The question is which of 10 crystals that contain boron has a band gap of 0.937 eV, within 0.090 eV. The band gap is calculated with LDA in GPAW, one candidate at a time. Structures were not relaxed in this step. They had been relaxed beforehand with rev-vdW-DF2. The mean atomic mass is available for all candidates. The table shows it.

| candidate | mean atomic mass (u) |
|---|---|
| AlGa2B3N6 (R3) | 23.57 |
| BN (Fmm2) | 12.41 |
| AlB4N5 (Cm) | 14.03 |
| AlBSb2 (C2/m) | 70.33 |
| Al3B5As8 (Pm) | 45.90 |
| BSb (Fmm2) | 66.28 |
| Al2InBN4 (P3m1) | 29.45 |
| AlGaBN3 (P3m1) | 24.92 |
| Ga3B3P2N4 (P3m1) | 29.96 |
| Ga3In2BN6 (P-6) | 44.47 |

For crystals that contain boron, earlier results link the mean atomic mass to the band gap. A higher mean atomic mass mostly means a smaller band gap. Candidates are chosen accordingly. AlBSb2 is calculated first. It gives 0.000 eV. The last result is too low. A crystal with a lower mean atomic mass is next. This is Ga3In2BN6, with a mean atomic mass of 44.47 u. It gives 0.932 eV. The tolerance is met. This crystal is the result of the search.